We seek the pressure at which Nb5MoB3C3 (P3m1) attains a lattice parameter a of 3.191 Å, within 0.002 Å, using PET-OMAD-S calculations in UPET 0.3.1. Calculations are, however, available only at 0, 2.5, 5 and 7.5 GPa, so the answer must be drawn from these settings alone.

At 0 GPa, the calculation yields 3.215 Å. It is known that pressure usually shortens the lattice parameters. As the result obtained so far is too high, the search moves accordingly to 2.5 GPa, where the value is 3.206 Å. A straight line through the last two runs reaches the target at about 6.7 GPa. The nearest available setting is 7.5 GPa, which gives 3.187 Å. Between 2.5 GPa and 7.5 GPa the target must be crossed, and so 5 GPa is chosen next. The result is 3.196 Å. The search ends without success. Settings 5 GPa and 7.5 GPa are adjacent and bracket the target of 3.191 Å, yet both results fall outside the tolerance. Of these, 7.5 GPa comes closest, giving 3.187 Å, and a straight line between the two results would meet the target at roughly 6.4 GPa.